Calculations with rev-vdW-DF2 in CP2K 2026.2 were run for AlN (P6_3/mmc) to find the biaxial strain in the (10-10) plane giving a strain normal to the plane of -1.23 %, within 0.10 %. Calculations were possible only at -1.5, -0.75, +0.75 and +1.5 %, so the search was restricted to these settings.

The search began with a run at +0.75 % and a result of -0.64 %. Because a crystal that is stretched in a plane usually gets thinner across it, a value that was too high pointed towards +1.5 %. The run at +1.5 % gave -1.27 %. This was within the tolerance, and the search ended there.